Problem: determine the pressure that gives Cu2AgSn (R-3m) a mean nearest-neighbour distance of 2.6381 Å ± 0.0020 Å. Method: r2SCAN, as run in VASP 6.6.1. For this question, the available settings are 0, 1.5, 3 and 4.5 GPa only.

We begin at 0 GPa, which yields 2.6686 Å. Result so far: too high. Physical basis for the next step: pressure usually brings the atoms closer together. Next setting: 1.5 GPa, giving 2.6577 Å.

From a linear estimate based on the last two runs, the target should be reached at roughly 4.2 GPa. The nearest available setting is 4.5 GPa, so the next run is made there. It gives 2.6381 Å. This meets the target of 2.6381 Å within the tolerance. The search is complete.

The table below lists all runs described above, in the order in which they were made.

```
pressure (GPa)	mean nearest-neighbour distance (Å)
0	2.6686
1.5	2.6577
4.5	2.6381
```